## Finding the pressure that gives ZrTiNb4N6 (C2) the lattice parameter a we want

To find the pressure at which the lattice parameter a of ZrTiNb4N6 (C2) comes to 5.3622 Å (within 0.0030 Å), I did a series of PBEsol calculations with VASP 6.6.1. Keep in mind that the calculations can only be done at 0, 3, 6 and 9 GPa.

Starting at 6 GPa, the calculation gave 5.3782 Å. With the current value too high, and given that pressure usually shortens the lattice parameters, the sensible next step was 9 GPa. It produced 5.3617 Å. With 5.3617 Å at 9 GPa, the target of 5.3622 Å is reached, in two runs altogether.